Choice of a crystal with a prescribed work function from films with (001) faces that contain silicon

Among 12 films with (001) faces that contain silicon, one with a work function of 3.459 eV, within 0.060 eV, was sought by calculating candidates in sequence with VASP and PBEsol. The table below lists the mean nearest-neighbour distance of each candidate, taken from earlier calculations.

| candidate | crystal structure | film | mean nearest-neighbour distance (Å) |
|---|---|---|---|
| CaSi(001) | Cmcm | 7.7 Å | 2.725 |
| TaSiGe(001) | – | 8 Å, Ge at the surface | 2.654 |
| NiSi(001) | Pmmn | 18.7 Å | 2.331 |
| Ir2SiO6(001) | – | 10 Å, Si at the surface | 1.793 |
| Si3SnC6(001) | – | 8 Å, Sn at the surface | 1.698 |
| LaSi(001) | Pnma | 9.0 Å | 2.760 |
| Ta3Si5Ge(001) | C2 | 13.2 Å | 2.575 |
| Ni3IrSi4(001) | – | 9 Å, Ir at the surface | 2.336 |
| WMo2Si6(001) | Immm | 9.6 Å | 2.552 |
| PdSi(001) | Pnma | 9.2 Å | 2.415 |
| CrMoSi2(001) | P2_1 | 14.1 Å | 2.379 |
| CoNiSi4(001) | C2/m | 12.9 Å | 2.282 |

For films with (001) faces that contain silicon, earlier results indicate that the work function is mostly smaller where the mean nearest-neighbour distance is larger. I chose the candidates accordingly.

1. I began with CrMoSi2(001), which gave 4.089 eV.
2. With the result too high, a larger mean nearest-neighbour distance was called for, and Ta3Si5Ge(001) (2.575 Å) came next, giving 4.288 eV.
3. Ta3Si5Ge(001) did not follow the expected trend, and its result lies further from the target. Factors other than the mean nearest-neighbour distance evidently play a part. As the result was above the target, the next candidate needed a larger mean nearest-neighbour distance. LaSi(001), with 2.760 Å, gave 3.289 eV.
4. A straight line through the last two results put the target at a mean nearest-neighbour distance of about 2.729 Å. Of the remaining candidates, CaSi(001) came nearest (2.725 Å) and gave 3.489 eV.

Its value matches the target of 3.459 eV within the tolerance, so this is the crystal I was looking for.